**Determination of the biaxial strain in the (0001) plane at which InAs (wurtzite) attains a prescribed in-plane stress**

For InAs (wurtzite), the biaxial strain in the (0001) plane is sought at which the in-plane stress amounts to -3.737 GPa, with a tolerance of 0.300 GPa. Calculations with PBE in GPAW serve to find it. The settings open to calculation are restricted to -3, -1.5, +1.5 and +3 %.

A first calculation is made at +3 %, giving 2.873 GPa. The value obtained so far is too high. Since more stretching needs more tensile stress, the next run is made at -1.5 %, which gives -1.716 GPa. If the last two runs are joined by a straight line, the target is reached at about -3.5 %. The nearest setting that can be used is -3 %, where the value is -3.597 GPa. The tolerance is thereby met, and no further runs are needed.